### Biaxial strain in the (010) plane and the volume per atom of TiNbO4 (Pnc2)

The aim was to find the biaxial strain in the (010) plane at which the volume per atom of TiNbO4 (Pnc2) reached 10.984 Å³, within 0.008 Å³. Each run was a PBEsol calculation in VASP. Only -1, -0.5, 0, +0.5 and +1 % were available as settings for the runs.

A first run was made at -1 %, giving 10.869 Å³. The last value was too low. The next setting, -0.5 %, was taken from the side indicated by the fact that stretching a crystal usually gives it more volume, and the run gave 10.910 Å³.

The straight line through the two latest points met the target at about +0.40 %. At +0.5 %, the nearest available setting, the result was 10.988 Å³. Since this lay within the tolerance, the search was complete.